The search covers 11 crystals of the Cu3Au type that contain platinum. Target: a volume per atom of 12.42 Å³, tolerance 0.10 Å³. Each candidate is calculated separately with PBEsol in the unnamed plane-wave code.

The mean atomic mass of each candidate is already known and is listed below.

| candidate | mean atomic mass (u) |
|---|---|
| TaPt3 | 191.5 |
| TiPt3 | 158.3 |
| VPt3 | 159.0 |
| Pt3Rh | 172.0 |
| Co3Pt | 93.0 |
| NbPt3 | 169.5 |
| Al3Pt | 69.0 |
| Fe3Pt | 90.7 |
| Cu3Pt | 96.4 |
| Mn3Pt | 90.0 |
| ZnPt3 | 162.7 |

Within crystals of the Cu3Au type that contain platinum, earlier results link a higher mean atomic mass to a larger volume per atom in most cases. The selection relies on this. TaPt3 is calculated first. Its volume per atom is 15.43 Å³. Since the value exceeds the target, Cu3Pt is chosen next for its lower mean atomic mass of 96.4 u. Result: 12.32 Å³. This is the crystal sought, and the search ends.